Searching crystals of space group I-4m2 for a target heat capacity at 300 K

The aim is to find, among 13 crystals of space group I-4m2, one with a heat capacity at 300 K of 16.5 J/(K·mol of atoms) to within 0.3 J/(K·mol of atoms). Each candidate was calculated in turn with PET-OMAD-S in UPET 0.3.1. The mean atomic mass is already known for each candidate:

| candidate | mean atomic mass (u) |
|---|---|
| BeCd2Te2S | 86.85 |
| Mg2ZnTe3 | 82.80 |
| ScAl2N3 | 23.49 |
| AlGa2SbP2 | 58.36 |
| In3As2P | 87.55 |
| TiSi2C3 | 23.34 |
| MgZn2Se2S | 57.51 |
| Ga2BSbAs2 | 70.31 |
| AlGa2P3 | 43.23 |
| Ga3SbP2 | 65.48 |
| AlIn4P5 | 64.11 |
| Ga2InSb3 | 103.26 |
| ZnCd2Te3 | 112.17 |

Earlier results for crystals of space group I-4m2 suggest that the heat capacity at 300 K is mostly higher where the mean atomic mass is higher, and the search uses this as a guide.

First up is AlGa2P3: its heat capacity at 300 K comes out at 21.6 J/(K·mol of atoms). That is too high, so next is a crystal with a lower mean atomic mass: TiSi2C3, at 23.34 u. It gives 15.5 J/(K·mol of atoms). The last two results, taken on a straight line, point to a mean atomic mass near 26.60 u. Next is ScAl2N3, closest at 23.49 u. It gives 16.7 J/(K·mol of atoms). This is the crystal sought, so the search ends here.